# Biaxial strain in the (001) plane needed for a given density in Mn3NiN (P-4m2)

At what biaxial strain in the (001) plane does the density of Mn3NiN (P-4m2) come to 7.259 g/cm³, within a tolerance of 0.030 g/cm³? Calculations with PBEsol in VASP 6.6.1 are used to find out. For this question the available runs cover -2.4, -1.2, 0, +1.2 and +2.4 % only.

The opening run is made at 0 % and comes out at 7.538 g/cm³.

Given that stretching a crystal usually lowers its density, a result that is too high calls for a move toward +1.2 %. The run there gives 7.405 g/cm³.

By a linear estimate from the last two runs, the target should lie near +2.5 %. Using the closest available setting, +2.4 %, gives 7.274 g/cm³.

This result lies within the tolerance, and the search ends.